Here the question was which of 12 crystals of space group Cm reaches a minimum direct gap of 2.5 eV, to within 0.1 eV. The candidates were done one after another with r2SCAN+rVV10 in VASP. For the crystal structures, a relaxation with another method, PBE+D3(BJ), was done first. The table below gives the mean atomic mass of each candidate, which was known in advance.

```
candidate     mean atomic mass (u)
ZrSnSe3S                        80
WMoTe3S                        116
Al3Se2S                         45
Bi4Te3S3                       131
Ga6Se5S                         70
ZrHf2Se4S2                      92
Sb2As2Te3Se3                   101
Al6Se5S                         49
In6Se5S                         93
Sc2Sb2Te5Se                    105
Ga3In5Te3Se5                    98
AlB7N8                          13
```

For crystals of space group Cm, earlier results suggest a trend: the mean atomic mass and the minimum direct gap tend to move in opposite directions, so those with a higher mean atomic mass mostly have a smaller minimum direct gap. This guides which one to pick. Starting with Ga3In5Te3Se5, the calculated minimum direct gap is 0.5 eV. Since the value falls short, the next candidate is AlB7N8, whose mean atomic mass of 13 u is lower. The result is 2.5 eV. This is close enough to the target of 2.5 eV, so the search ends here, after two runs.